Finding the biaxial strain in the (110) plane that sets the strain normal to the plane of GaInSe2 (I4/mcm)

Target: a strain normal to the plane of −0.561 % ± 0.100 % for GaInSe2 (I4/mcm). Setting varied: biaxial strain in the (110) plane. Method: r2SCAN in VASP. Runs are available only at -1.5, -0.75, +0.75 and +1.5 %.

At +1.5 %, the starting point, the result is −1.216 %.

Because a crystal that is stretched in a plane usually gets thinner across it, a value that is too low calls for a move toward +0.75 %. That run gives −0.626 %. The search is complete after two runs, since this value is within the tolerance.